## A search over biaxial strain in the (001) plane for a chosen minimum direct gap of LiBiTeO6 (Imma)

For LiBiTeO6 (Imma), the question was at which biaxial strain in the (001) plane its minimum direct gap would equal 0.716 eV, to within 0.008 eV. Runs with r2SCAN in VASP were made to answer it. Runs could be performed only at 0, +0.5, +1 and +1.5 %.

The search began at 0 %, which gave 0.808 eV. Since the first run was at the limit of the range and gave too high a value, every remaining candidate lay on one side of it. The following run used +1 % and returned 0.730 eV. The last step had gone the right way but not far enough, so the next run was made further on, at +1.5 %. It gave 0.690 eV. The target of 0.716 eV lay between the results for +1 % and +1.5 %, which were neighbouring settings, but neither result was within the tolerance. The closer of the two was +1 %, with 0.730 eV. A straight line between the two results reached the target at about +1.18 %.